Finding the pressure at which GePBr (P6_3mc) reaches a target band gap

The aim is the pressure that brings the band gap of GePBr (P6_3mc) to 0.66 eV, within 0.02 eV. Calculations with HSEsol in VASP 6.6.1 answer this. Structural relaxation was carried out beforehand with r2SCAN+D3(BJ). Runs exist for 0, 1, 2 and 3 GPa and for no other setting.

A first run at 0 GPa gives 0.83 eV. The first run, at the limit of the available settings, gave too high a value. Only the settings on one side are left, and 1 GPa is tried next: 0.66 eV. This lies within tolerance, so the search stops after two runs.